## Search over the share of Sn replaced by Hf for a desired density of SiSn3O8 (R-3)

We want to find the share of Sn replaced by Hf at which SiSn3O8 (R-3) has a density of 8.226 g/cm³, allowing a tolerance of 0.100 g/cm³. The calculations use PBE in GPAW. The calculations are restricted to the following settings: 0, 33.3, 66.7 and 100 %.

A first calculation at 33.3 % gives a value of 7.551 g/cm³.

The first value is too low. A run at 66.7 % is needed to establish the direction, and it gives 8.271 g/cm³.

This is within the tolerance of the target, so the search ends here.

If the runs are interpolated, 8.226 g/cm³ itself corresponds to roughly 64.6 %.